The aim is the pressure at which SrCaSn2O6 (Fm-3m) has a volume per atom of 12.780 Å³ (tolerance 0.030 Å³). Runs were done with PBEsol in GPAW. The setting can only take the values 0, 2.5, 5 and 7.5 GPa.

A first run at 0 GPa yields 13.141 Å³.

The last value is too high, and pressure lowers the volume per atom. The next setting is therefore 5 GPa, with a result of 12.766 Å³. That is within the tolerance of the target, so the search stops here after two runs.